# Searching crystals that contain phosphorus for a crystal with a target maximum zone-centre phonon frequency without LO shift

Among 11 crystals that contain phosphorus, I searched for one whose maximum zone-centre phonon frequency without LO shift is 439.1 cm⁻¹ to within 20.0 cm⁻¹. Each candidate was calculated separately with SCAN in VASP.

From earlier calculations I already have the volume per atom for every candidate, as shown in the following table.

```
candidate          volume per atom (Å³)
Ga2SbP (P-4m2)                     24.3
GaP (zinc blende)                  20.3
In2SbP (P-4m2)                     29.9
BP (zinc blende)                   11.6
InP (zinc blende)                  25.5
GaB3P4 (P-43m)                     13.6
SnP (rock salt)                    21.4
Al2InAsP2 (I-4m2)                  22.8
AlP (zinc blende)                  20.4
Al2BAsP2 (I-4m2)                   18.0
In4As3P (P-43m)                    27.5
```

I guide the choice by a trend seen in earlier results for crystals that contain phosphorus: those with a larger volume per atom mostly have a lower maximum zone-centre phonon frequency without LO shift.

I started with Ga2SbP and obtained 337.4 cm⁻¹.

Since the value falls short of the target, I took Al2InAsP2, whose volume per atom is smaller at 22.8 Å³. The result was 432.3 cm⁻¹.

That matches the target of 439.1 cm⁻¹ within the tolerance, so this is the crystal I was after.